### TiNbAl2Ru4 (P4/mmm): setting the strain normal to the plane by biaxial strain in the (001) plane

Goal: find the biaxial strain in the (001) plane at which TiNbAl2Ru4 (P4/mmm) has a strain normal to the plane of 1.6 % within 0.2 %, using r2SCAN calculations in VASP. At settings other than -2, -1, +1 and +2 %, no runs can be done.

Starting at -1 % yields 0.8 %. The value so far is too low. Since a crystal that is stretched in a plane usually gets thinner across it, the next run moves to -2 %, which gives 1.7 %. The target of 1.6 % is met within the tolerance, and the search is complete after two runs. Between the runs, an interpolation places exactly 1.6 % at about -1.89 %.